### Crystals of space group P4/nmm: screening by maximum zone-centre phonon frequency without LO shift

Among 12 crystals of space group P4/nmm, one with a maximum zone-centre phonon frequency without LO shift of 166.02 cm⁻¹ within 8.00 cm⁻¹ is sought. SevenNet-l3i5 calculations in SevenNet 0.13.0 treat one candidate at a time. The following values of volume per atom come from earlier calculations on the candidates.

<table>
<tr><th>candidate</th><th>volume per atom (Å³)</th></tr>
<tr><td>MgGaN</td><td>13.243</td></tr>
<tr><td>SnClF</td><td>20.512</td></tr>
<tr><td>CsHfSb</td><td>42.848</td></tr>
<tr><td>MgCdO2</td><td>11.862</td></tr>
<tr><td>CaClF</td><td>17.778</td></tr>
<tr><td>NaBiTeO</td><td>22.893</td></tr>
<tr><td>LiZrSiAs</td><td>17.080</td></tr>
<tr><td>ZrAuSiAs</td><td>18.020</td></tr>
<tr><td>SrClF</td><td>20.445</td></tr>
<tr><td>ZnPbPF</td><td>18.168</td></tr>
<tr><td>MgAlSi</td><td>18.165</td></tr>
<tr><td>PdIrGe</td><td>16.203</td></tr>
</table>

Earlier results for crystals of space group P4/nmm show that those with a larger volume per atom mostly have a lower maximum zone-centre phonon frequency without LO shift. This trend guides the choice of candidates, and it applies only to crystals of space group P4/nmm. The search begins with LiZrSiAs, whose maximum zone-centre phonon frequency without LO shift comes out at 399.83 cm⁻¹. This is too high, so a crystal with a larger volume per atom is next: CsHfSb, with 42.848 Å³. It gives 166.59 cm⁻¹. The search stops here, since this crystal meets the target. Total: two runs.